The question is at which thickness of a film with (100) faces the ionisation energy of TiO2 (rutile) reaches 7.95 eV, within 0.02 eV. I answered it with PBE calculations in GPAW 26.7.0. The structures were not relaxed with the method used here. That step was done with PBEsol. At the moment the only settings I can compute are 4.6, 6.9, 9.2 and 11.5 Å.

The first run, at 9.2 Å, gives 7.66 eV. That is too low. One run doesn't show which way to go, so I made a second one at 6.9 Å. It gives 7.76 eV. The last step helped, but not enough. 4.6 Å, further along, gives 7.95 eV. This is close enough to 7.95 eV. The search ends after three runs.